### Selecting from crystals that contain fluorine by minimum direct gap

The task: find one of 8 crystals that contain fluorine whose minimum direct gap is 11.672 eV, within 0.400 eV. We calculate candidates one by one with mTASK in VASP 6.6.1. r2SCAN provides the relaxed structures. The calculations here start from them.

The mean atomic mass of every candidate is already known. The table lists it.

| candidate | structure | mean atomic mass (u) |
|---|---|---|
| Sc2In2Sb3F3 | C2 | 74 |
| Sr2CdSe2F2 | P-4m2 | 69 |
| Sc2In2P3F3 | C2 | 47 |
| Li2PbF6 | P321 | 37 |
| Ca2CdSe2F2 | P-4m2 | 56 |
| CaF2 | Pnnm | 26 |
| Ba2CdSe2F2 | P-4m2 | 83 |
| CaF2 | fluorite | 26 |

For crystals that contain fluorine, earlier results link the two properties: when the mean atomic mass is higher, the minimum direct gap is mostly smaller. We choose candidates with this in mind.

Ca2CdSe2F2 goes first. It gives 3.823 eV. Too low. CaF2 (Pnnm) has a lower mean atomic mass, 26 u. Its result is 11.757 eV. This is the crystal we are looking for, so the search ends.